Search among 12 films with (11-20) faces for an electron affinity of 4.9 eV, tolerance 0.1 eV. Method: r2SCAN in VASP, one candidate per run. The table lists the band gap for each candidate, from earlier calculations.

```
candidate           crystal structure             film  band gap (eV)
SiC(11-20)                   wurtzite  4.6 Å, H-capped            4.1
Cd4Te2SeS(11-20)                  R3m            4.4 Å            2.4
MgZn2Te3(11-20)                  P3m1            4.4 Å            3.0
Zn2SeS(11-20)                    P3m1            9.7 Å            2.7
AlGa2AsP2(11-20)                 P3m1            5.9 Å            0.7
NaYS2(11-20)                     R-3m            9.8 Å            2.2
GeSnTeSe(11-20)                   R3m            8.4 Å            1.0
Al3GaBiAs3(11-20)                 R3m            4.1 Å            1.9
Al2GaIn2As5(11-20)                R3m            8.3 Å            1.5
AlBPN(11-20)                     P3m1            9.5 Å            1.9
Al2PN(11-20)                     P3m1            8.6 Å            1.6
RbSbF6(11-20)                     R-3           15.5 Å            6.1
```

Earlier results on films with (11-20) faces are used here. In that group, the electron affinity is mostly smaller where the band gap is larger. First candidate: SiC(11-20). Its electron affinity is 1.6 eV. The result is below target. We move to a smaller band gap and pick AlGa2AsP2(11-20) (0.7 eV). Result: 4.9 eV. This is the crystal that was looked for. The search ends after two runs.